Which of 10 crystals that contain molybdenum has a Debye temperature of 213.09 K, within 9.00 K? The Debye temperature is calculated for one candidate at a time with SevenNet-l3i5 in SevenNet.

Earlier calculations provide the volume per atom of every candidate. The table shows them.

| candidate | volume per atom (Å³) |
|---|---|
| WMoO6 (P2_1) | 14.492 |
| AlRu2Mo (Heusler) | 14.330 |
| HfTiMo2 (P2/m) | 17.367 |
| ZrMo3CN3 (P3m1) | 10.798 |
| TaNb5Al4Mo6 (C2) | 16.503 |
| TiMo3 (Cmmm) | 16.008 |
| MoSnTe2S2 (Imm2) | 28.592 |
| MoPb3O8 (Immm) | 14.729 |
| W2MoSi4Ge2 (Imm2) | 14.259 |
| TaNbMo2 (P2/m) | 16.985 |

Among crystals that contain molybdenum, those with a larger volume per atom mostly have a lower Debye temperature. Earlier results show this. The search uses it.

The search starts with ZrMo3CN3. The result is 540.89 K.

The value is too high. So the next pick is MoSnTe2S2, whose volume per atom is larger, at 28.592 Å³. It gives 121.78 K.

The value is too low. So the next pick is HfTiMo2, whose volume per atom is smaller, at 17.367 Å³. It gives 212.54 K.

Its value meets the target of 213.09 K. This is the crystal that was looked for.